### Selecting from crystals of three elements by band gap

The aim is to find, among 17 crystals of three elements, a crystal whose band gap is 5.4 eV to within 0.2 eV. Candidates are calculated one after another using PBE0 in VASP 6.6.1. The geometries were not optimised in these runs but taken from relaxations performed with r2SCAN.

The mean atomic mass of each candidate is already known and is listed below.

```
candidate  structure  mean atomic mass (u)
TlBiS2          R-3m                   119
ZrSnO4        I4_1/a                    46
GaIn5Sb6       P-4m2                   115
Cs2GeSe3        C2/m                    96
ScIn5N6         P31m                    59
GaIn5N6         P31m                    61
La4NiO8         Cmmm                    57
B5Sb2P3          R3m                    39
GaInP2           R3m                    62
Y4Sb2Te3       P-43m                   109
HfSiO4          P321                    45
Ga4Sb3P         Pmm2                    84
MgSiO3          C2/c                    20
NaInSe2        I-42d                    74
WPbO5             Pm                    67
In3AsP2         Pmm2                    80
Al6WO12          R-3                    28
```

Among crystals of three elements, a higher mean atomic mass has in earlier results mostly gone together with a smaller band gap. The search makes use of this tendency.

1. The first candidate is Cs2GeSe3, with a band gap of 3.4 eV.
2. Being too low, the last result points to a lower mean atomic mass. WPbO5, with 67 u, is calculated next and gives 3.0 eV.
3. Against expectation, WPbO5 gives a value further from the target. Mean atomic mass evidently does not decide the outcome alone, and the search proceeds. Being too low, the last result points to a lower mean atomic mass. Al6WO12, with 28 u, is calculated next and gives 5.3 eV.

This is the crystal that was sought, and the search ends here.